Calculations with SevenNet-l3i5, run in SevenNet, are used to find the strain along [100] under uniaxial stress that gives SiGe2Sn3N8 (Pm) a volume per atom of 14.318 Å³ within 0.010 Å³. The runs are restricted to the settings -1.5, -0.75, 0, +0.75 and +1.5 %. Intermediate values cannot be computed.

The initial run at 0 % gives a value of 14.350 Å³. As stretching a crystal usually gives it more volume, and the present result is too high, the setting -1.5 % lies on the appropriate side. Its run gives 14.241 Å³.

Drawing a straight line through the last two results places the target at about -0.44 %. The run is made at -0.75 %, the nearest setting, and gives 14.296 Å³. Result: no setting found. The target (14.318 Å³) lies between the values from -0.75 % and 0 %, two neighbouring settings, and both miss the tolerance. The closest value is 14.296 Å³, from -0.75 %. A linear estimate between them gives about -0.44 %.